# Matching a target minimum direct gap within a set of sheets that contain germanium

The task is to identify, among 10 sheets that contain germanium, a crystal whose minimum direct gap equals 2.11 eV within 0.09 eV. Calculations are performed with r2SCAN+D3(BJ) in GPAW for one candidate at a time.

The starting point is the mean nearest-neighbour distance of the candidates, taken from earlier calculations and given in the following table.

```
candidate          form  mean nearest-neighbour distance (Å)
GeAsSe         3 layers                                2.391
Si3GeC2O4  single layer                                1.724
GeI2       single layer                                3.006
GeS2           2 layers                                2.236
Ge2CO2         5 layers                                1.833
CdGeBr6    single layer                                2.532
HgGeTe2    single layer                                2.713
GeSn3Se8       2 layers                                2.644
GeAs           2 layers                                2.443
GeSnSe3S       2 layers                                2.539
```

Since earlier results for sheets that contain germanium show a smaller minimum direct gap mostly accompanying a larger mean nearest-neighbour distance, this relation serves as a guide in the search.

The first candidate is GeSnSe3S, for which the minimum direct gap comes out as 0.60 eV.

Since the result lies below the target, we turn to a crystal with a smaller mean nearest-neighbour distance, namely Ge2CO2 at 1.833 Å. It gives 2.05 eV.

The search thus ends with Ge2CO2, whose value of 2.05 eV meets the target within the tolerance. It took two runs.